### Finding the biaxial strain in the (001) plane that gives Fe8Co7Ni (P4/mmm) the wanted mean nearest-neighbour distance

The task here is to find the biaxial strain in the (001) plane at which Fe8Co7Ni (P4/mmm) has a mean nearest-neighbour distance of 2.4487 Å, allowing 0.0004 Å either way. The calculations use EAM in LAMMPS. The settings at which I am able to carry out runs are -3, -2, -1 and 0 %.

A run at 0 % comes first, and it yields 2.4548 Å. My result is too high at this point. Since stretching a crystal usually moves its atoms apart, the next setting should be -2 %. It gives 2.4485 Å. The result is close enough to the target, so I end the search after two runs.